**Looking through crystals with the Heusler structure for a given elastic constant C44**

Among 12 crystals with the Heusler structure, which one reaches an elastic constant C44 of 65 GPa within 3 GPa? The elastic constant C44 is calculated for a single candidate at a time, using PET-OMAD-S in UPET.

Earlier calculations provide the mean nearest-neighbour distance of every candidate. We collect them in the following table.

<table>
<tr><th>candidate</th><th>mean nearest-neighbour distance (Å)</th></tr>
<tr><td>TiZnAg2</td><td>2.73</td></tr>
<tr><td>TiInAg2</td><td>2.83</td></tr>
<tr><td>Li2AgGe</td><td>2.66</td></tr>
<tr><td>LuPd2Sn</td><td>2.87</td></tr>
<tr><td>Al2CuRh</td><td>2.57</td></tr>
<tr><td>MgCdAg2</td><td>2.85</td></tr>
<tr><td>NbAlRu2</td><td>2.65</td></tr>
<tr><td>LiZn2Au</td><td>2.65</td></tr>
<tr><td>MgAlAg2</td><td>2.79</td></tr>
<tr><td>RuWMo2</td><td>2.69</td></tr>
<tr><td>Li2MgIn</td><td>2.88</td></tr>
<tr><td>MgInNi2</td><td>2.64</td></tr>
</table>

Among crystals with the Heusler structure, a larger mean nearest-neighbour distance has mostly gone together with a lower elastic constant C44 in earlier results. This helps us decide which candidate to try.

Starting with MgInNi2, we get 83 GPa.

To bring the result down, we choose RuWMo2, whose mean nearest-neighbour distance is larger at 2.69 Å. The calculation gives 110 GPa.

For RuWMo2 the result moved the wrong way, against the rule of thumb, which shows that the mean nearest-neighbour distance does not settle everything. The search continues. To bring the result down, we choose LuPd2Sn, whose mean nearest-neighbour distance is larger at 2.87 Å. The calculation gives 47 GPa.

From the last two results, a straight line reaches the target at a mean nearest-neighbour distance of about 2.82 Å. We take TiInAg2 (2.83 Å), the nearest remaining candidate, and get 67 GPa.

With this result inside the tolerance, the search has found its crystal after four runs.